Among 13 crystals of 5 elements, the search looks for a maximum zone-centre phonon frequency without LO shift of 230 cm⁻¹, within 30 cm⁻¹. Each candidate receives its own calculation with MACE-MPA-0 in MACE 0.3.16.

The table below lists the bulk modulus for each candidate, taken from earlier calculations.

```
candidate       structure  bulk modulus (GPa)
BaSrTiSnO6           Pmmm               148.6
ZnAl3GaCdO8           R3m               168.6
La3Y3TaNbSe14          P1                38.1
CaMg5GeSnO2          Amm2                66.8
AlGa2BAs2N2          P3m1                87.0
HfTiSiGeO8          I-4m2               206.9
LaLuScAlO6             R3               121.3
Li4Zn2SiGeO8           Pm                87.2
LaY3Si6N8O6            Cm               164.8
Ba2LaCu2BiO7         Pmm2                94.5
YSc3Ga3In2As9        P31m                72.3
Ba3LaTaAl3O12        Amm2               147.1
Li2Sc2SiGe3O12         P1               101.4
```

Among crystals of 5 elements, a higher bulk modulus mostly goes with a higher maximum zone-centre phonon frequency without LO shift, according to earlier results. The search uses this to choose candidates.

The first candidate is LaY3Si6N8O6. Its maximum zone-centre phonon frequency without LO shift is 1048 cm⁻¹. The result exceeds the target. The search moves to a lower bulk modulus and takes La3Y3TaNbSe14 (38.1 GPa), which gives 247 cm⁻¹. This crystal meets the target of 230 cm⁻¹, so no further candidate follows.